# Choosing among crystals that contain indium by minimum direct gap

We have 16 crystals that contain indium. We look for one with a minimum direct gap of 1.9 eV, within 0.1 eV. Each candidate is calculated separately with PBEsol, using FLEUR. Structure relaxation was done earlier, with r2SCAN.

The mean atomic mass is known in advance for each crystal. Here are the values.

| candidate | structure | mean atomic mass (u) |
|---|---|---|
| Sc2In2N3F3 | C2 | 41.86 |
| Sc2AlInO6 | R3 | 32.77 |
| InAlSb2 | P3m1 | 96.33 |
| YScIn2N4 | I-4m2 | 52.44 |
| YSc2InN4 | P4mm | 43.71 |
| ScIn2N3 | Immm | 52.77 |
| YIn3O6 | R3 | 52.94 |
| Al2InSbAs2 | Imm2 | 73.40 |
| Lu2ScInN4 | I-4m2 | 70.72 |
| CaInAsO | P6_3mc | 61.45 |
| Y3ScIn2N6 | Pmmm | 52.11 |
| ScAl2InN4 | P2/m | 33.72 |
| YSc2InN4 | Pmm2 | 43.71 |
| AlInAsP | P3m1 | 61.92 |
| Sc2GaInN4 | Cmmm | 41.31 |
| InAgTeS | I2_12_12_1 | 95.59 |

What do earlier results tell us? For crystals that contain indium, the minimum direct gap is mostly smaller when the mean atomic mass is higher. We pick candidates with this in mind.

The first candidate is YSc2InN4 (Pmm2). Its minimum direct gap comes out as 0.7 eV. The value falls short of the target. Next is Sc2AlInO6, with a lower mean atomic mass, namely 32.77 u. The calculation gives 3.9 eV. A linear estimate from the last two results gives a mean atomic mass of about 39.61 u. Among the crystals left, Sc2GaInN4 is nearest, at 41.31 u. There we get 0.6 eV. The result lies below the target. So we turn to ScAl2InN4, which has a lower mean atomic mass of 33.72 u. Its value is 1.9 eV. The search ends here, since this crystal is the one we looked for.